## Value of the biaxial strain in the (001) plane for a chosen volume per atom in NaH (rock salt)

The task is to find the biaxial strain in the (001) plane at which NaH (rock salt) has a volume per atom of 13.979 Å³, within 0.020 Å³, using PBEsol in Quantum ESPRESSO. Calculations are available only at the following settings: -1, -0.5, 0, +0.5 and +1 %.

The run at 0 % comes first and gives 13.778 Å³.
The result is too low, and because stretching a crystal usually gives it more volume, the next setting is +1 %. It yields 13.982 Å³.
The value falls inside the tolerance around the target, 13.979 Å³, and the search ends.
Interpolation between the runs places exactly 13.979 Å³ at about +0.985 %.